### Adjustment of the uniaxial stress of HgO (Pnma) by variation of strain along [100] under uniaxial stress

The target is a uniaxial stress of 1.3 GPa ± 0.1 GPa for HgO (Pnma). The strain along [100] under uniaxial stress is varied, and each setting is evaluated with r2SCAN+D3(BJ) in VASP 6.6.1. Only the settings -1.5, -0.75, +0.75 and +1.5 % can be used for the runs.

Starting at +0.75 % gave 0.7 GPa. As the result is too low and more stretching needs more tensile stress, the search was moved accordingly. With +1.5 %, 1.4 GPa was obtained. This lies within the tolerance, and the search was completed.